Calculations with LDA in Quantum ESPRESSO were used to determine at which biaxial strain in the (001) plane the band gap of Zn2SiGeN4 (P2_1) comes to 2.937 eV, within 0.009 eV. Runs are available at -0.5, 0, +0.5 and +1 % and at no other settings, which means the setting in question can only be one of these.

The initial run is made at 0 % and gives 2.886 eV.
Since the value is too low and one run cannot indicate the direction, a second calculation is carried out at -0.5 %, with a result of 2.937 eV.
This satisfies the tolerance, and the search is complete.